# Searching crystals that contain magnesium for a desired bulk modulus

The question here is which of 10 crystals that contain magnesium has a bulk modulus of 141 GPa to within 2 GPa. We calculate the bulk modulus candidate by candidate with rigid-ion Morse, using LAMMPS 22 Jul 2025. The volume per atom of each candidate is known from earlier calculations and is listed below.

```
candidate	structure	volume per atom (Å³)
MgZn6O7	R3m	11.718
MgSc3ZnAlO8	R3m	11.342
Li4MgZnSiGeO8	Pm	10.618
Mg2Zn2Ge3SnO12	R3	10.200
MgCo4O5	R3m	12.035
MgZn4O5	R3m	11.743
Ba3MgO4	Pm-3m	18.891
Mg2ZrTiO6	R3	11.236
MgZn6O7	Cm	11.720
MgZn2O3	P3m1	11.803
```

Earlier results for crystals that contain magnesium show that those with a larger volume per atom mostly have a lower bulk modulus, and we use this to guide the choice among them. We begin with MgZn6O7 (R3m), whose bulk modulus comes out at 147 GPa. This is too high, so we turn to a crystal with a larger volume per atom: MgCo4O5, whose volume per atom is 12.035 Å³. It gives 119 GPa. This is too low, so we turn to a crystal with a smaller volume per atom: MgZn6O7 (Cm), whose volume per atom is 11.720 Å³. It gives 147 GPa. To bring the result down, we pick a crystal with a larger volume per atom, namely MgZn2O3 (11.803 Å³), and obtain 141 GPa. The result falls within the tolerance, so this is the crystal the search was after.